The aim is to find the strain along [11-20] under uniaxial stress at which ZnCoTe2 (P-3m1) has a uniaxial stress of 1.13 GPa, within 0.10 GPa. The uniaxial stress is calculated with PBEsol in Quantum ESPRESSO. Calculations are available only at -1.5, -0.75, +0.75 and +1.5 %.

We start at -1.5 %, which gives -1.12 GPa. The value so far is too low. Since more stretching needs more tensile stress, the next setting is -0.75 %, which gives -0.54 GPa.

A linear estimate from the last two runs places the target near +1.41 %. The closest setting that can be run is +1.5 %, and it gives 1.13 GPa. The target value 1.13 GPa is reached within the tolerance, which ends the search.

Below, the runs described in this section are listed in the order of execution.

| strain (%) | uniaxial stress (GPa) |
|---|---|
| -1.5 | -1.12 |
| -0.75 | -0.54 |
| 1.5 | 1.13 |